## Which of the crystals that contain selenium has the wanted density

The question was which of 12 crystals that contain selenium reaches a density of 4.63 g/cm³ within 0.09 g/cm³, and we answered it by calculating one candidate at a time with PBE in VASP 6.6.1. The table gives the known mean atomic mass of every candidate.

\begin{tabular}{lr}
\hline
candidate & mean atomic mass (u) \\
\hline
ScSn3Se (P-6m2) & 96.0 \\
TiSeF2 (P-1) & 41.2 \\
MgCd3Se4 (P-3m1) & 84.7 \\
Sb2Se5 (C2/m) & 91.2 \\
Be4Se3 (P-62m) & 39.0 \\
MnBi4Se7 (C2/m) & 120.3 \\
NaSe3 (R-3m) & 65.0 \\
Be3CdSe4 (P-43m) & 56.9 \\
Sb2Se3 (I4/mmm) & 96.1 \\
GeSn2Se3 (I4/mmm) & 91.2 \\
BaCd3Se4 (P-6m2) & 98.8 \\
RbVSe3 (P4mm) & 74.7 \\
\hline
\end{tabular}

Among crystals that contain selenium, a higher mean atomic mass has mostly gone with a higher density in earlier results, and this guides which candidate to try. The first candidate is MgCd3Se4, whose density comes out as 5.93 g/cm³. This is too high, so we turned to a crystal with a lower mean atomic mass: Be3CdSe4, whose mean atomic mass is 56.9 u, gives 4.68 g/cm³. The target, 4.63 g/cm³, is thus matched within the tolerance, and the search ends with this crystal after two runs.